Out of 11 crystals of space group Cm, the search looks for one with a shear modulus of 18.76 GPa ± 4.00 GPa. Each candidate is calculated in turn with PET-OMat-S in UPET.

Each candidate's volume per atom has already been calculated. The values are given in the table below.

| candidate | volume per atom (Å³) |
|---|---|
| YSc2AlN4 | 11.7 |
| Ca4I5Br3 | 39.8 |
| ScGa3In2N6 | 13.6 |
| GaIn4Sb3As2 | 32.3 |
| AlGa5In2As8 | 25.2 |
| WSiGe | 14.5 |
| Al5InAs2N4 | 15.0 |
| TiVSiGe | 14.8 |
| Al2Ga3InAs5P | 24.1 |
| Si4Ge3SnC2 | 17.3 |
| Zn4Al5Au | 17.6 |

The search draws on a tendency seen in earlier results for crystals of space group Cm, where those with a larger volume per atom mostly have a lower shear modulus.

The search starts with WSiGe, which gives 136.43 GPa. To bring the result down, a crystal with a larger volume per atom is chosen, namely Ca4I5Br3 at 39.8 Å³, and it yields 6.97 GPa. Since the result is below target, GaIn4Sb3As2 is chosen for its smaller volume per atom of 32.3 Å³. It gives 22.15 GPa. This value lies within the tolerance, which identifies the crystal sought. The search stops after three runs.